### Looking through crystals of space group P-3m1 for a wanted volume per atom

Aim: among 13 crystals of space group P-3m1, find one with a volume per atom of 26.168 Å³ (tolerance 0.600 Å³). Each candidate is calculated in turn with PBE+D3(BJ), using VASP. Each candidate's mean atomic mass, known beforehand, is listed below.

| candidate | mean atomic mass (u) |
|---|---|
| HfZnAl2O6 | 39.38 |
| ZrSb2H2O6 | 39.34 |
| ZnAl2GeO6 | 28.80 |
| NbBrN | 62.27 |
| La2O3 | 65.16 |
| Ta4WS8 | 89.55 |
| CdCl2 | 61.10 |
| HfSnSe2S2 | 86.54 |
| TiSn3Se6S2 | 78.50 |
| Y2SeS2 | 64.18 |
| HfTeSe | 128.35 |
| VReS4 | 60.90 |
| SiSn3S8 | 53.39 |

Within crystals of space group P-3m1, earlier results suggest that a higher mean atomic mass mostly means a larger volume per atom. Candidates picked with that in mind.

Started with CdCl2. Its volume per atom comes out at 25.152 Å³. Too low, so next a crystal with a higher mean atomic mass: La2O3 (mean atomic mass 65.16 u), which gives 16.219 Å³. La2O3 breaks the rule of thumb, moving away from the target. So the mean atomic mass does not settle the matter by itself. Carrying on. Result below target. Next candidate HfSnSe2S2, whose mean atomic mass of 86.54 u is higher. It gives 23.263 Å³. Linear estimate from the last two results: target near a mean atomic mass of 95.36 u. Closest remaining candidate is Ta4WS8 (89.55 u). Result: 17.169 Å³. The result for Ta4WS8 runs counter to the rule and away from the target, which shows the mean atomic mass is not all that matters. The search goes on. Going to a higher mean atomic mass because the value is too low: HfTeSe, mean atomic mass 128.35 u, result 26.508 Å³. This crystal meets the target of 26.168 Å³. Search ended after five runs.